Objective: identify which of 11 crystals of the Cu3Au type has a Debye temperature of 316 K, within 10 K. The Debye temperature is calculated with PBEsol in GPAW 26.7.0, one candidate at a time.

Known mean nearest-neighbour distances of the candidates, from earlier calculations, are as follows.

```
candidate  mean nearest-neighbour distance (Å)
YIn3                                     3.220
Ni3Sn                                    2.599
NbRh3                                    2.724
NbCo3                                    2.539
NiPt3                                    2.706
Cu3Ge                                    2.594
Sc3In                                    3.150
LaIn3                                    3.320
TaCd3                                    2.981
NbIr3                                    2.742
CaPb3                                    3.435
```

The choice of candidate follows a trend seen in earlier results for crystals of the Cu3Au type. There, a larger mean nearest-neighbour distance mostly comes with a lower Debye temperature. The search starts with Cu3Ge, which gives 341 K. The last value is too high. Moving to a larger mean nearest-neighbour distance, the next candidate is NiPt3, with 2.706 Å. It gives 312 K. This crystal satisfies the requirement, so no further candidates are checked. Total: two runs.